For Zn4TeSe2S (P-42m), we search for the share of Zn replaced by Cd that gives a band gap of 1.335 eV, with a tolerance of 0.030 eV. The calculations use r2SCAN in VASP. You can pick from 0, 25, 50, 75 and 100 %, and no other settings are possible for the runs.

Starting at 50 %, we obtain 1.098 eV. We are below the target and do not yet know which way to go, so we also run at 100 %. That gives 0.948 eV. The result moved the wrong way, so we turn around and run at 0 %. This gives 1.583 eV. With the target between the results at 0 % and 50 %, the next setting is 25 %, which gives 1.330 eV. This is within the tolerance of the target, so the search stops here.

For reference, here are all of the runs in the order they were carried out.

```
share replaced (%)  band gap (eV)
50                          1.098
100                         0.948
0                           1.583
25                          1.330
```